You wanted to know at which pressure Si (diamond) has a maximum zone-centre phonon frequency without LO shift of 516 cm⁻¹, to within 2 cm⁻¹. I ran PET-OMAD-S in UPET 0.3.1 at several settings to find out. The setup allows runs at 0, 2, 4, 6 and 8 GPa, but not at any other setting.

Starting at 0 GPa, the calculation gave 506 cm⁻¹.
After the first result came back too low at an end of the range, the search could only go one way. 4 GPa was next in line and returned 528 cm⁻¹.
A linear estimate from the last two runs gives about 1.8 GPa. Running at 2 GPa, the nearest setting available, gave 517 cm⁻¹.
That was close enough, so the search ended after three runs.